This section asks which of 10 crystals that contain germanium reaches an elastic constant C33 of 96.29 GPa, to within 9.00 GPa. Candidates are calculated one by one with PET-MAD-S 1.6 in UPET. The table below lists the mean nearest-neighbour distance for each candidate. The values come from earlier calculations.

\begin{tabular}{lrr}
\hline
candidate & structure & mean nearest-neighbour distance (Å) \\
\hline
Zr3Ge3N8 & R3 & 1.89 \\
Ge4Sn7C3 & R3m & 2.38 \\
MoGeO2 & R-3m & 2.10 \\
Si4Ge5Sn3 & P3m1 & 2.48 \\
Li2GePbSe4 & I-4 & 2.51 \\
Si7Ge2Sn7 & P3m1 & 2.53 \\
SiGe3Pb2 & P3m1 & 2.60 \\
NbSi3Ge2C2 & P3m1 & 2.05 \\
TiWGeC & R3m & 2.27 \\
Cu2GePbSe4 & I-4 & 2.50 \\
\hline
\end{tabular}

Earlier results for crystals that contain germanium show that those with a larger mean nearest-neighbour distance mostly have a lower elastic constant C33. This guides the choice of candidates. The first candidate, MoGeO2, gives 289.90 GPa. The result is above the target. The next candidate, SiGe3Pb2, has a larger mean nearest-neighbour distance of 2.60 Å and gives 95.90 GPa. This value is within the tolerance. The search thus ends after two runs with this crystal.